### Identification of a crystal with a specified formation energy among crystals that contain hafnium

Calculations with r2SCAN in VASP 6.6.1 were run one candidate at a time to find which of 15 crystals that contain hafnium gives a formation energy of −1.0935 eV/atom within 0.1000 eV/atom.

From earlier calculations, the mean nearest-neighbour distance was available for every candidate:

```
candidate,mean nearest-neighbour distance (Å)
CaHf2PbO6 (I-42m),2.165
HfVO4 (P4/mmm),2.099
Hf3Nb3C2N4 (C2/m),2.221
BaSrHfVO6 (F-43m),2.135
Sr3HfTi2O9 (P-3m1),2.125
HfTiO4 (P2_12_12),1.956
HfSi2GeO8 (P-1),1.810
HfTiRu2N2 (Pm),2.077
KHfTiBiO6 (F-43m),2.132
Y4ZrHfO10 (Amm2),2.117
BaNaHfBiO6 (F-43m),2.233
CaHfAl2O6 (R32),1.929
Hf3AlC (Cmcm),2.391
Hf3VO8 (Cm),1.927
Hf2NiPtSi4 (Pm),2.503
```

The choice was guided by earlier results for crystals that contain hafnium, among which a larger mean nearest-neighbour distance mostly went with a higher formation energy.

CaHfAl2O6 was calculated first. Its formation energy came out at −3.4104 eV/atom. To bring the value up, a larger mean nearest-neighbour distance was needed. Hf3AlC, at 2.391 Å, was calculated and returned −0.7219 eV/atom. Too high. The next candidate, BaNaHfBiO6, had a smaller mean nearest-neighbour distance (2.233 Å) and gave −2.4836 eV/atom. The search was closed after three runs with no crystal found. The guiding rule and the results placed the required mean nearest-neighbour distance between 2.233 Å and 2.391 Å. No remaining candidate had a mean nearest-neighbour distance in that interval. The nearest value recorded was −0.7219 eV/atom, for Hf3AlC.